The goal is an in-plane stress of −5.5 GPa for TiVO3 (R3c), with a tolerance of 0.5 GPa. We vary the biaxial strain in the (10-10) plane and calculate each case with PET-OMat-S+D3(BJ) in UPET 0.3.1. Only a fixed set of settings can be run: -2, -1, +1 and +2 %.

The first run, at +1 %, gives 2.4 GPa.

Here the result is too high. Since more stretching needs more tensile stress, we can tell where to look rather than guess. The next run uses −2 %, and it yields −5.2 GPa. The result lies within the tolerance, so no further runs are needed.